Pressure required for a target lattice parameter c in Ta2C (CdI2 type)

The pressure at which the lattice parameter c of Ta2C (CdI2 type) reaches 4.8816 Å, within 0.0050 Å, is sought by calculations with PBE in VASP. No settings other than 0, 5, 10, 15 and 20 GPa can be used for runs.

The initial calculation is performed at 0 GPa and yields 4.9623 Å. The value obtained so far is too high. Since pressure usually shortens the lattice parameters, 5 GPa was run next, and 4.9327 Å was obtained. From a straight line through the two most recent results, the target is expected near 13.6 GPa. At 15 GPa, the closest available setting, 4.8801 Å is obtained. The tolerance is met, and the search is concluded after three runs.